# Selecting from crystals that contain strontium by formation energy

The task is to find, among 12 crystals that contain strontium, a crystal with a formation energy of -0.952 eV/atom within 0.090 eV/atom. We use PBE in GPAW and treat the candidates one by one.

Before any calculation, we have the mean atomic mass of every candidate, as follows.

| candidate | mean atomic mass (u) |
|---|---|
| BaSrSb (Imm2) | 116 |
| SrSn2PbO6 (Pmm2) | 63 |
| BaSrTi2O6 (Cm) | 42 |
| SrSnSe3 (Pnma) | 89 |
| SrLaAlO4 (I4mm) | 45 |
| SrAlGa3 (I-4m2) | 65 |
| BaSrMgWO6 (F-43m) | 53 |
| SrNbCrSnO6 (F-43m) | 45 |
| Sr2Ta2O7 (Fd-3m) | 59 |
| SrTiSnPbO6 (P4_2/mmc) | 56 |
| Sr2ZrTiO6 (Pmm2) | 41 |
| Sr2TiSnO6 (Fm-3m) | 44 |

Earlier results for crystals that contain strontium show that those with a higher mean atomic mass mostly have a higher formation energy. This guides the choice of candidates.

The first candidate is BaSrTi2O6, and its formation energy comes out as -3.093 eV/atom. Since the result falls short of the target, the next candidate has a higher mean atomic mass. We take SrSnSe3 (89 u) and find -0.935 eV/atom. This is the crystal the search looks for, and the search ends after two runs.